For GaSb (zinc blende), I searched for the share of Sb replaced by Bi that gives a mean nearest-neighbour distance of 2.648 Å within 0.005 Å, using calculations with PBEsol in the unnamed code. The settings available to me were 0, 25, 50, 75 and 100 %, and no others.

I began with a run at 50 %, which gave 2.680 Å. With the value too high and only one point so far, I needed a second run to see the trend. At 0 % I got 2.646 Å. That is close enough to the target of 2.648 Å, and the search ended after two runs.